The density of Hf2NbIrO8 (Cmm2) is to reach 9.27 g/cm³, within 0.01 g/cm³, by choice of the strain along [100] under uniaxial stress. Runs use LDA in VASP 6.6.1. The available settings are limited to -2.4, -1.2, 0, +1.2 and +2.4 %.

At 0 % the result is 9.20 g/cm³. So far the result is too low, and because stretching a crystal usually lowers its density, the search moves to −2.4 %: 9.35 g/cm³. Taking the last two runs as a straight line, the target falls at about −1.1 %. The closest setting available, −1.2 %, yields 9.27 g/cm³. That is close enough to the target, so the search stops here.